### Selecting among crystals that contain iron by transverse speed of sound

We look for a crystal with a transverse speed of sound of 2.075 km/s, within 0.030 km/s, among 13 crystals that contain iron. Candidates are calculated one at a time with EAM, using LAMMPS. The following table gives the mean nearest-neighbour distance of the candidates, based on earlier calculations.

| candidate | mean nearest-neighbour distance (Å) |
|---|---|
| Fe5Co4Pd (P4/m) | 2.46 |
| Fe3Pd4Pt (I4/mmm) | 2.66 |
| FeCo6Pt7 (P4/mmm) | 2.61 |
| FeNi6Pt (Fm-3m) | 2.50 |
| Fe2CoNi3Pt2 (Pmmm) | 2.54 |
| Fe5Ni (P-3m1) | 2.54 |
| Fe2Co3Ni6Pt (Pm) | 2.48 |
| FeCo4Ni4 (I4/mmm) | 2.50 |
| Fe2Ni6Pd3Pt (Pmm2) | 2.55 |
| Fe2Ni5Pd4Pt (Pm) | 2.56 |
| FeCo3 (P-3m1) | 2.51 |
| Fe3Pd2Pt (P4/mmm) | 2.63 |
| Fe2Ni9Pt (P4/mmm) | 2.49 |

Since earlier results for crystals that contain iron mostly pair a larger mean nearest-neighbour distance with a lower transverse speed of sound, the mean nearest-neighbour distance of each candidate serves as a guide to its transverse speed of sound.

First, Fe2Ni9Pt is calculated, giving 2.614 km/s. The result is above the target. We therefore move to a crystal with a larger mean nearest-neighbour distance, namely FeCo6Pt7 (2.61 Å), which gives 1.996 km/s. This is too low, so the next candidate has a smaller mean nearest-neighbour distance: Fe2Ni5Pd4Pt, whose mean nearest-neighbour distance is 2.56 Å. It gives 2.079 km/s. The result lies within the tolerance, which makes this the crystal the search set out to find.